Among 14 crystals of the WC type, we search for one with an elastic constant C12 of 89.91 GPa within 6.00 GPa. Candidates are computed one by one using PET-OMAD-S in UPET 0.3.1.

Earlier calculations give the formation energy of each candidate, as listed below.

| candidate | formation energy (eV/atom) |
|---|---|
| MoP | -0.7618 |
| NbC | -0.2527 |
| MoC | -0.2218 |
| IrRu | -0.0183 |
| TaC | -0.2549 |
| NbAs | -0.7406 |
| WC | -0.2364 |
| ZrN | -1.5717 |
| YTe | -1.4044 |
| MoN | -0.5331 |
| CuRu | 0.3172 |
| ZrTe | -0.9917 |
| TaN | -1.3557 |
| VN | -1.4139 |

The choice of candidates relies on a trend from earlier results for crystals of the WC type: a higher formation energy mostly goes with a higher elastic constant C12.

1. The calculation for TaC comes first and returns 149.70 GPa.
2. Since the value is too high, ZrTe is tried next, having a lower formation energy of -0.9917 eV/atom. It yields 52.17 GPa.
3. Next comes NbAs, whose formation energy of -0.7406 eV/atom is closest to the linear estimate of -0.7066 eV/atom. Its result is 88.55 GPa.

Since this agrees with the target of 89.91 GPa, the search ends with this crystal.